Here we search for an electron affinity of 1.0 eV, within 0.2 eV, among 8 films that contain sulfur. Candidates are calculated one at a time with SCAN in VASP 6.6.1. The structures used here come from an earlier relaxation with PBEsol. The following table shows the band gap for all candidates, known from earlier calculations.

```
candidate          crystal structure                    film  band gap (eV)
Pt3SeS2(101)                       –  9 Å, Se at the surface           0.40
BaSrS2(110)                        –  8 Å, Ba at the surface           2.57
Zn2Cd2TeS3(11-20)                  –  8 Å, Te at the surface           2.60
CdHgSeS(11-20)                   R3m                   8.5 Å           1.29
Na2Zn2S3(010)                 P2_1/c                   3.5 Å           3.09
SrSnS2(110)                        –  8 Å, Sn at the surface           1.22
Rb2S(010)                       Pnma                  10.1 Å           2.02
Pt3S2O(101)                        –   9 Å, O at the surface           0.48
```

For films that contain sulfur, a larger band gap mostly goes with a smaller electron affinity, according to earlier results. This helps us decide which candidate to try. We start with Pt3S2O(101). Its electron affinity is 4.9 eV. We need a lower result, which points to a larger band gap. BaSrS2(110), with 2.57 eV, gives 1.1 eV. That meets the target of 1.0 eV within the tolerance, so this is the crystal we wanted.